Here's the question: at which strain along [0001] under uniaxial stress does the minimum direct gap of GaAlN2 (P3m1) reach 4.218 eV, to within 0.020 eV? We answer it with G0W0@PBE calculations in VASP. One thing to keep in mind is that the structures were relaxed beforehand with a different method, PBEsol. Before guessing, remember that the setting can only be -1, 0, +1 and +2 %, because those are the runs we are able to do.

First we try 0 %, which gives 4.157 eV. This falls short of the target. One result alone doesn't tell us which way to go, so a second run at -1 % follows and gives 4.259 eV. No available setting works. The target of 4.218 eV lies between the results for -1 % and 0 %, two neighbouring settings, yet both miss the tolerance. Of the two, -1 % is closest with 4.259 eV. Drawing a line between them, we would hit the target near -0.6 %.